The goal is a crystal with a minimum direct gap of 3.1 eV, within 0.1 eV. The candidates are 13 crystals that contain tellurium. We compute them one after another with HSEsol in VASP. Structural relaxation preceded these calculations and used PBE.

The mean atomic mass is already known for every candidate, as listed below.

```
candidate           mean atomic mass (u)
Mg4Te3Se (P3m1)                       70
CdHgTeSe (R3m)                       130
CdPbTeSe (P3m1)                      132
ZnTeO4 (Pnma)                         43
BaCd2TeC (P3m1)                      100
Li2GeTeO6 (R3)                        31
HgCdTe2 (P6_3mc)                     142
ZnTe (zinc blende)                    96
CdTe (zinc blende)                   120
LiGaTe2 (I-42d)                       83
Mg2Cd2TeS3 (P3m1)                     62
GeTe (rock salt)                     100
Ge5Te3SeS (Cm)                        86
```

The choice of candidates follows a trend in earlier results for crystals that contain tellurium. There, a higher mean atomic mass mostly comes with a smaller minimum direct gap.

We start with Ge5Te3SeS, which gives 0.9 eV. The value lies below the target, so we move to a lower mean atomic mass. Li2GeTeO6 has 31 u and gives 3.2 eV. This lies within the tolerance, so this crystal is the one looked for.